Target: a mean nearest-neighbour distance of 2.3175 Å ± 0.0002 Å for CoNiSi2 (P2_1), by adjusting the shear strain between [010] and [001]. Calculations: PBEsol, VASP. Runs are only possible at the settings 0, +1.8, +3.6 and +5.4 %.

We start at 0 % and obtain 2.3179 Å. +3.6 % is tried next and gives 2.3150 Å. It was the only direction left, because the first run used an extreme setting and its value was too high. The target is bracketed by 0 % and +3.6 %. Running at +1.8 % yields 2.3174 Å. With this result inside the tolerance, the search is complete. An interpolation between the runs puts the exact value of 2.3175 Å at about +1.44 %.

The runs discussed on this page are summarised in the table below, in the order they were made.

\begin{tabular}{lr}
\hline
strain (\%) & mean nearest-neighbour distance (Å) \\
\hline
0 & 2.3179 \\
3.6 & 2.3150 \\
1.8 & 2.3174 \\
\hline
\end{tabular}